Runs with PBEsol in VASP are used to find the pressure at which the mean nearest-neighbour distance of TlSnF3 (cubic perovskite) equals 2.46 Å within 0.01 Å. Calculations are available only at the following settings: 0, 1.5, 3 and 4.5 GPa.

Starting at 0 GPa, the run gives 2.51 Å. So far the result is too high. It is known that pressure usually brings the atoms closer together. The search therefore continues with 1.5 GPa and obtains 2.48 Å. A straight line through the last two runs reaches the target at about 2.5 GPa. The nearest available setting is 3 GPa, which gives 2.46 Å. The search is complete, since the result now meets the target of 2.46 Å within the tolerance. It used three runs.